Screening films with (100) faces for a specified electron affinity

Among 9 films with (100) faces, one is sought whose electron affinity lies within 0.040 eV of 3.545 eV. Each candidate is calculated in turn with optB88-vdW in SIESTA. The structures used here come from an earlier relaxation carried out with r2SCAN.

The table below lists the band gap of each candidate, taken from earlier calculations.

```json
[
  {"candidate": "Sr2TiSnO6(100)", "crystal structure": "P4/mbm", "film": "11.3 Å", "band gap (eV)": 2.3},
  {"candidate": "AlIn2As3(100)", "crystal structure": "I-4m2", "film": "4.2 Å", "band gap (eV)": 1.7},
  {"candidate": "LaZnSbO(100)", "crystal structure": "P4/nmm", "film": "4.2 Å", "band gap (eV)": 0.7},
  {"candidate": "AlGa2Sb3(100)", "crystal structure": "Imm2", "film": "8.7 Å", "band gap (eV)": 0.8},
  {"candidate": "Mg2Cd2HgTeSe4(100)", "crystal structure": "C2", "film": "4.8 Å", "band gap (eV)": 1.4},
  {"candidate": "Ge(100)", "crystal structure": "P4_32_12", "film": "5.9 Å, H-capped", "band gap (eV)": 1.4},
  {"candidate": "AlGa4As5(100)", "crystal structure": "Imm2", "film": "4.0 Å", "band gap (eV)": 1.8},
  {"candidate": "YClO(100)", "crystal structure": "P4/nmm", "film": "9.7 Å", "band gap (eV)": 4.4},
  {"candidate": "LiC(100)", "crystal structure": "Immm", "film": "10.9 Å", "band gap (eV)": 3.3}
]
```

The choice is guided by earlier results for films with (100) faces: in most of them, a larger band gap is accompanied by a smaller electron affinity.

Candidate 1: YClO(100). Result: 1.598 eV.

Since the value lies below the target, AlIn2As3(100) is chosen for its smaller band gap of 1.7 eV. Its result is 3.534 eV.

This is the crystal that was sought, and the search ends.